Question: which of 13 crystals that contain silicon has an effective hole mass of 1.324 mₑ, within 0.070 mₑ? The effective hole mass is calculated for one candidate at a time with PBEsol in the unnamed code.

Known band gap per candidate, taken from previous calculations:

\begin{tabular}{lr}
\hline
candidate & band gap (eV) \\
\hline
ZnSiO3 (Imm2) & 2.5 \\
Mg2Cd2SiSnO8 (Imm2) & 1.3 \\
AlAgSiS4 (I-4) & 2.8 \\
Ti2Pt2SiGe (R3m) & 0.9 \\
LuYSi2O7 (C2) & 4.7 \\
MgZnSi2O6 (R3) & 4.6 \\
SiGe2SnO8 (P-1) & 1.8 \\
SiSn3O8 (C2) & 1.3 \\
Ti2SiGeO8 (Immm) & 1.2 \\
Cd2SiGeAs3P (P1) & 0.4 \\
MgSiO3 (Ibam) & 4.3 \\
CaMgSi2P4 (I-4) & 1.0 \\
TiZn4SiO8 (F-43m) & 2.5 \\
\hline
\end{tabular}

Guide for the search: in crystals that contain silicon, earlier results pair a larger band gap mostly with a larger effective hole mass.

Run 1: CaMgSi2P4. Result 0.498 mₑ.

Since the value is below the target, ZnSiO3 follows, with its larger band gap of 2.5 eV. It gives 0.973 mₑ.

Being below the target, this result points to a crystal with a larger band gap. MgSiO3, whose band gap is 4.3 eV, gives 2.142 mₑ.

The last two results, joined by a straight line, place the target near a band gap of 3.0 eV. Of the remaining candidates, AlAgSiS4 (2.8 eV) is closest. Result 1.334 mₑ.

This crystal is the one sought. Search complete.